### Searching among crystals that contain cadmium for a target band gap

To find a crystal with a band gap of 0.444 eV, within 0.050 eV, among 11 crystals that contain cadmium, the candidates are calculated successively with WC in Quantum ESPRESSO. The crystal structures had been relaxed beforehand with r2SCAN. The mean atomic mass of each candidate, already known, is listed in the following table.

```
candidate           mean atomic mass (u)
Cd6Te3SeS2 (Cm)                    100.0
In2CdGeBi4 (I-42m)                 156.3
MgCdSi2As2P2 (C2)                   50.6
Cd4TeSeS2 (Pm)                      90.0
ZnCdO2 (Cm)                         52.4
Cd5Te4Se (I-4m2)                   115.1
Cd2SiGeAs2P2 (C2)                   67.2
Mg2Cd2HgTe5 (C2)                   111.2
BaCd2P2 (P-3m1)                     84.8
MgCdSi2P4 (I-4)                     39.6
Cd3Hg3Te5Se (P3m1)                 138.0
```

The choice is guided by a trend in earlier results for crystals that contain cadmium: those with a higher mean atomic mass mostly show a smaller band gap.

1. The first calculation, for MgCdSi2As2P2, gives a band gap of 1.276 eV.
2. The result lies above the target. A candidate with a higher mean atomic mass is therefore selected, namely Cd5Te4Se, at 115.1 u, and its calculation yields 0.439 eV.

This crystal thus satisfies the criterion, and the search ends here.